## Locating a target density within crystals of space group P-3m1

Among 12 crystals of space group P-3m1, a crystal with a density of 6.730 g/cm³ (tolerance 0.100 g/cm³) is sought. Each candidate is calculated separately with LDA in SIESTA 5.4.2. The following table gives the mean atomic mass of every candidate, which is available in advance.

| candidate | mean atomic mass (u) |
|---|---|
| In2Pb2Se5 | 115.43 |
| Zr2HfS6 | 61.48 |
| Al5Cu | 33.08 |
| InAgI4 | 121.71 |
| YGa5N6 | 43.46 |
| PtSb2 | 146.20 |
| Al6Co2Ni | 37.61 |
| TiNbAlC | 44.94 |
| Al2SeS2 | 39.41 |
| AlBSb2 | 70.33 |
| As3Se2S | 69.13 |
| Ga2Sn2Te5 | 112.76 |

Among crystals of space group P-3m1, a higher mean atomic mass has mostly gone with a higher density in earlier results. The next candidate is chosen on this basis.

For TiNbAlC, the first crystal calculated, the density comes out as 5.417 g/cm³. Since the value falls short of the target, the search moves to a higher mean atomic mass. AlBSb2, at 70.33 u, gives 5.322 g/cm³. For AlBSb2, the deviation from the target increased, against the expected tendency. This shows that mean atomic mass is not the only factor. The search proceeds. To raise the result, Ga2Sn2Te5 is chosen, whose mean atomic mass is higher (112.76 u). Its value is 6.705 g/cm³. This crystal meets the criterion, which concludes the search.